Target: a minimum direct gap of 4.65 eV, within 0.20 eV, from a pool of 13 crystals that contain silicon. Each run covers one candidate, using PBE in Quantum ESPRESSO. All crystal structures used here come from an earlier relaxation with PBEsol.

The candidates and their known mean atomic masses are as follows.

```
candidate      structure  mean atomic mass (u)
Li2TiSiO5         P4/nmm                    19
Si7Sn              I-42m                    39
ZnSiO3              Imm2                    28
HfSiO4              Cmmm                    45
ZrHf2Si3N8            P1                    46
Ge2SiN4             Imma                    33
OsSi               P2_13                   109
Si3Ge4Sn           P-43m                    62
TiSi3O8             Cmmm                    22
HfPtSi      half-Heusler                   134
Li8SiO6           P6_3cm                    12
MgSiO3               R3c                    20
HfSi5C6             P3m1                    33
```

Earlier results for crystals that contain silicon show that those with a higher mean atomic mass mostly have a smaller minimum direct gap. This guides the choice of candidates.

The first candidate is HfSi5C6, with a minimum direct gap of 1.24 eV.

With the result too low, we turn to Li2TiSiO5, which has a lower mean atomic mass (19 u). Result: 3.75 eV.

A linear estimate based on the last two results gives a mean atomic mass of about 14 u. Of the remaining crystals, Li8SiO6 is closest at 12 u, and its result is 4.71 eV.

After three runs, Li8SiO6 gives 4.71 eV, which meets the target of 4.65 eV.